The aim here is to find the biaxial strain in the (11-20) plane at which ZnS (wurtzite) has a density of 4.331 g/cm³, within 0.009 g/cm³. The density was calculated with PBEsol in Quantum ESPRESSO. The setting can take only the values -3, -2, -1 and 0 %, and no other values were available for the calculations.

A first run at 0 % gives 4.220 g/cm³.

At this point the value is too low. It is known that stretching a crystal usually lowers its density. Following this, we chose -1 %, which gives 4.268 g/cm³.

A straight line through the last two runs reaches the target at about -2.3 %. The nearest available setting is -2 %, which gives 4.309 g/cm³.

The linear estimate based on the last two runs is about -2.5 %. At -3 %, the nearest setting available, the result is 4.355 g/cm³.

The search ends without a setting that satisfies the tolerance. Although the target of 4.331 g/cm³ falls between the results at -3 % and -2 %, both miss it by more than the tolerance. The nearer result is that of -2 %, at 4.309 g/cm³, and interpolating linearly gives about -2.5 %.

The table below lists all runs described above, in the order in which they were carried out.

| strain (%) | density (g/cm³) |
|---|---|
| 0 | 4.220 |
| -1 | 4.268 |
| -2 | 4.309 |
| -3 | 4.355 |